# Finding the biaxial strain in the (10-10) plane that gives GaN (wurtzite) a target maximum zone-centre phonon frequency without LO shift

We search for the biaxial strain in the (10-10) plane that brings the maximum zone-centre phonon frequency without LO shift of GaN (wurtzite) to 665.4 cm⁻¹ within 2.0 cm⁻¹, using PBE0 in the unnamed code. Runs are available at 0, +1, +2 and +3 % and at no other setting.

At 0 %, the first calculation yields 710.0 cm⁻¹.

The opening run at the edge of the range returns a value above the target. That leaves settings on one side only, and +1 % comes next, with a result of 695.1 cm⁻¹.

The last two runs define a straight line that hits the target at about +3.0 %. We calculate at the nearest available setting, +3 %, which gives 664.4 cm⁻¹.

The value is close enough to the target, so the search concludes after three runs.

All runs described so far appear below, listed in the order of execution.

```
strain (%)	max. phonon at Γ, no LO shift (cm⁻¹)
0	710.0
1	695.1
3	664.4
```